This entry searches 12 crystals of space group P-42_1c for one with a band gap of 3.34 eV, within 0.10 eV. Each candidate is calculated in turn with PBEsol in VASP 6.6.1.

Earlier calculations already give the mean nearest-neighbour distance for every candidate, as listed here.

| candidate | mean nearest-neighbour distance (Å) |
|---|---|
| Na3AsSe4 | 2.583 |
| Pd4Se | 2.454 |
| Pd4S | 2.337 |
| Sc2O3 | 1.996 |
| Y2O3 | 2.154 |
| Na3PS4 | 2.347 |
| Na3AsS4 | 2.437 |
| Bi2O3 | 2.136 |
| In2O3 | 2.077 |
| Na3PSe4 | 2.498 |
| In4S | 2.865 |
| TlPO3 | 1.774 |

Earlier results for crystals of space group P-42_1c show that those with a larger mean nearest-neighbour distance mostly have a smaller band gap, which helps guide the choice.

The first crystal calculated is Na3PS4. Its band gap is 2.14 eV. That is below the target. Next comes In2O3, with a smaller mean nearest-neighbour distance of 2.077 Å, and it gives 0.85 eV. This does not follow the rule of thumb: In2O3 moves away from the target. Other factors besides the mean nearest-neighbour distance play a part, so more candidates are tried. Since the result is below the target, a crystal with a smaller mean nearest-neighbour distance comes next. TlPO3, at 1.774 Å, gives 3.32 eV. The result falls within the tolerance, so this crystal is the answer and no more candidates need checking.